The task is to find the biaxial strain in the (001) plane at which SnTe (rock salt) has a volume per atom of 29.90 Å³. A deviation of 0.10 Å³ is allowed. Each run is a calculation with PBEsol, done in VASP. The allowed settings are -2, -1, 0, +1 and +2 %. We cannot run a calculation at any other setting.

First, a run at 0 %. This gives 31.10 Å³. We have a value that is too high. It is known that stretching a crystal usually gives it more volume. This points to -1 % as the next setting. That run gives 30.49 Å³. Draw a straight line through the last two results. It meets the target near -2.0 %. We run at -2 %, the closest setting. The result is 29.89 Å³. This meets the target of 29.90 Å³ within the tolerance. The search took three runs.